# Pressure as a control parameter for the mean nearest-neighbour distance of Ti3VN4 (Pm-3m)

For Ti3VN4 (Pm-3m), the pressure is sought at which the mean nearest-neighbour distance comes to 2.0822 Å, with a tolerance of 0.0010 Å. Each run is a PBEsol calculation in GPAW 26.7.0. Calculations are available only at 0, 2.5, 5 and 10 GPa.

The initial run is made at 0 GPa and gives 2.0912 Å. It is known that pressure usually brings the atoms closer together. Given a result that is too high, the search continued with 5 GPa, which gave 2.0802 Å.

Because the target lies between the values at 0 GPa and 5 GPa, the search continues at 2.5 GPa, where the result is 2.0856 Å. No available setting meets the tolerance. The results for 2.5 GPa and 5 GPa, which are neighbours, bracket the target of 2.0822 Å without reaching it. Of the two, 5 GPa comes closest at 2.0802 Å. Linear interpolation places the target at about 4.1 GPa.